Which biaxial strain in the (0001) plane gives Al2O3 (R-3c) the wanted minimum direct gap

I looked for the biaxial strain in the (0001) plane at which the minimum direct gap of Al2O3 (R-3c) comes to 5.74 eV, within 0.03 eV, using RPBE in GPAW. We can only run the calculations at -0.75, 0, +0.75 and +1.5 %.

The first setting is 0 %. The result is 5.59 eV. The value lies below the target. To learn which way to go, a second run was made at +0.75 %, giving 5.37 eV. Drawing a straight line through the last two results puts the target near -0.51 %. I ran the nearest setting, -0.75 %, and got 5.73 eV. The result is within the tolerance. The search is finished after three runs.